To find the strain along [001] under uniaxial stress at which the mean nearest-neighbour distance of CoNi6Pt7 (C2/m) comes to 2.5793 Å (within 0.0010 Å), I ran EAM calculations in LAMMPS 22 Jul 2025. Settings other than 0, +0.5, +1 and +1.5 % could not be run, so only those values are covered.

First try: 0 %, which gives 2.5900 Å.

With the first run at the end of the range already too high, the search could only move one way. Running +0.5 % gave 2.5878 Å.

That moved the right way but not far enough, so the next run is at +1 %, further on. It gives 2.5825 Å.

From a linear estimate through the last two runs, the target should be near +1.30 %. The closest available setting, +1.5 %, gives 2.5774 Å.

No setting hits the target. The target of 2.5793 Å lies between the results for +1 % and +1.5 %, two neighbouring settings, but neither is within tolerance. The closest is +1.5 % at 2.5774 Å, and a straight line between the two results reaches the target at about +1.31 %.